This section determines the share of Sc replaced by Al at which the mean nearest-neighbour distance of Sc3InO6 (Cm) equals 2.063 Å to within 0.010 Å, using MACE-MPA-0 calculations in MACE 0.3.16. Only the settings 0, 33.3, 66.7 and 100 % are accessible to the calculations.

Starting at 33.3 %, the calculation returns 1.994 Å. As the result is too low and its dependence on the setting is not yet known, a second run follows at 66.7 %, which yields 1.945 Å. Since the last step went the wrong way, the setting is moved to the opposite side, to 0 %, where the value is 2.061 Å. The result is within the tolerance, so the search is complete after three runs.